## Finding the strain along [001] under uniaxial stress that gives SmB5P (P4mm) a chosen volume per atom

For SmB5P (P4mm), the volume per atom depends on the strain along [001] under uniaxial stress. The search seeks a volume per atom of 11.925 Å³, within 0.010 Å³. The calculations use VASP 6.6.1 with PBE. The possible settings are 0, +1.2, +2.4 and +3.6 %. Values between them were not calculated.

The search starts at 0 %. This gives 11.639 Å³. The result so far was too low. Since stretching a crystal usually gives it more volume, the next run used +2.4 %. It gave 11.825 Å³. By a linear estimate, the target lies at about +3.7 %. The run is made at +3.6 %, the nearest possible setting. It yields 11.927 Å³. This is close enough to the target. The search took three runs in all.